# Adjusting biaxial strain in the (100) plane to reach a chosen density in HfO2 (P2_1/c)

The task was to determine at which biaxial strain in the (100) plane HfO2 (P2_1/c) has a density of 10.008 g/cm³ to within 0.010 g/cm³. I answered it with PBE runs in ABINIT. I can only run calculations at the following settings: -1.5, -1, -0.5 and 0 %.

At 0 %, the first result was 9.949 g/cm³. At this point the result is too low. I know that stretching a crystal usually lowers its density, so the next setting to try is −1 %. It gave 10.078 g/cm³. The linear estimate from the two latest runs is −0.46 %. Taking the nearest setting, −0.5 %, I obtained 10.012 g/cm³. The result lies within the tolerance of the target, so no further runs are needed.